# Target transverse strain for W2MoO9 (Cmmm): a search over strain along [010] under uniaxial stress

I search for the strain along [010] under uniaxial stress that brings the transverse strain of W2MoO9 (Cmmm) to −0.248 % ± 0.030 %, calculating with PET-MAD-S 1.6 in UPET 0.3.1. The settings I can compute are limited to -2, -1, +1 and +2 %.

At −2 %, the result is 0.294 %. Result so far: too high. It is known that a crystal that is stretched in one direction usually shrinks across it, which points to −1 %. That run gives 0.138 %. Since the last step helped but did not suffice, I go further, to +2 %, and obtain −0.255 %. This meets the target within the tolerance, which ends the search after three runs.